## Crystals that contain oxygen screened by band gap

Calculations with PBEsol in GPAW 26.7.0 are used to find which of 11 crystals that contain oxygen has a band gap of 3.75 eV. Candidates are taken one by one, and a deviation of up to 0.10 eV is accepted.

Previous calculations provide the formation energy for all candidates:

| candidate | structure | formation energy (eV/atom) |
|---|---|---|
| ZrTi2O6 | C222 | -3.0471 |
| LaNbO4 | I4_1/a | -3.2204 |
| LuNbO4 | Cmmm | -3.0854 |
| Na2BiSbO6 | R3 | -1.3883 |
| FeCoBi2O6 | P4mm | -1.1211 |
| Cs2O | Pnma | -0.9948 |
| Bi2O3 | Fdd2 | -1.1668 |
| LaTaO4 | Cmmm | -3.0244 |
| ZrTeO4 | Cmmm | -2.1736 |
| NbNO | I4_1md | -1.7786 |
| Mg2ZnCuO4 | P4mm | -1.8213 |

Among crystals that contain oxygen, a higher formation energy mostly goes with a smaller band gap, according to earlier results. The search uses this as a guide.

The first calculation, for NbNO, gives 1.02 eV.

Since the value is too low, LaNbO4 is chosen next for its lower formation energy, -3.2204 eV/atom. It gives 4.11 eV.

The last two results, on a straight line, point to a formation energy of about -3.0524 eV/atom. Among those left, ZrTi2O6 is closest with -3.0471 eV/atom. Its result is 3.72 eV.

That settles it: this is the crystal that was looked for.